# A search over the strain along [001] under uniaxial stress for the density of PbS (rock salt)

Using PET-OMat-S as run in UPET, calculations are performed for PbS (rock salt) at several values of the strain along [001] under uniaxial stress until its density lies within 0.01 g/cm³ of 7.42 g/cm³. For this question, the available settings are -1.2, 0, +1.2 and +2.4 %. Runs at any setting in between cannot be made.

The initial run is made at 0 % and gives 7.35 g/cm³.

Stretching a crystal usually lowers its density, as is known from physics. With the current value too low, this fixes the side on which the next setting lies, and -1.2 % was therefore run. Its result was 7.42 g/cm³.

This result lies close enough to the target, so no further runs are needed.